For NiSi2 (fluorite), the aim is a maximum zone-centre vibration frequency of 235.9 cm⁻¹, within 9.0 cm⁻¹, and the share of Si replaced by Ge needed for it is sought through calculations with r2SCAN in VASP. Runs could be performed at 0, 37.5, 50, 75 and 100 % and at no other settings.

The first run, at 50 %, gives 329.7 cm⁻¹. Since the value is too high and a single run gives no direction, a second one follows at 37.5 %, yielding 360.7 cm⁻¹. Going the other way to 75 % gives 288.5 cm⁻¹, since the last step led away from the target. Further along, at 100 %, the value becomes 237.6 cm⁻¹, the previous step having been too short. The result falls within the tolerance, which concluded the search.